Among 10 crystals that contain platinum, which one has a mean nearest-neighbour distance equal to 2.64 Å, to within 0.03 Å? We answer this by calculating the mean nearest-neighbour distance of candidates in turn, using MACE-MPA-0 in MACE 0.3.16. For every candidate the mean atomic mass is known beforehand, as listed here.

| candidate | mean atomic mass (u) |
|---|---|
| Ni3Pd2Pt3 (Pmmm) | 122 |
| PtIrW2 (Pmm2) | 189 |
| Fe5Co2NiPt2 (P2/m) | 85 |
| PdPt5Sn8 (P2/m) | 145 |
| LaFePtSi2 (I-4m2) | 89 |
| Zn2Pt (antifluorite) | 109 |
| YAgPt2O4 (I4/mmm) | 81 |
| Fe4NiPtB6 (C2/m) | 45 |
| CoNiPt2 (Cmmm) | 127 |
| NaPtRhBi (F-43m) | 132 |

Previous results for crystals that contain platinum suggest that a higher mean atomic mass generally accompanies a larger mean nearest-neighbour distance. The choice of candidate is guided by this.

1. Starting with LaFePtSi2, the calculation gives 2.57 Å.
2. Too low, so a higher mean atomic mass is wanted. We take Zn2Pt (109 u), which yields 2.58 Å.
3. That is too low, so we turn to a crystal with a higher mean atomic mass: Ni3Pd2Pt3, whose mean atomic mass is 122 u. It gives 2.65 Å.

This crystal is therefore the one we wanted, found after three runs.